Using PBE+D3(BJ) in VASP 6.6.1, we look for the biaxial strain in the (0001) plane at which the density of HfS2 (CdI2 type) equals 6.19 g/cm³ to within 0.01 g/cm³. Keep in mind that calculations are available only at -1, -0.5, 0, +0.5 and +1 %, so the answer has to be one of these settings.

A first run at 0 % gives 6.24 g/cm³. So far the result is too high. Recall that stretching a crystal usually lowers its density. Following that, we try +0.5 % next and obtain 6.19 g/cm³. This is within the tolerance, so the search stops here.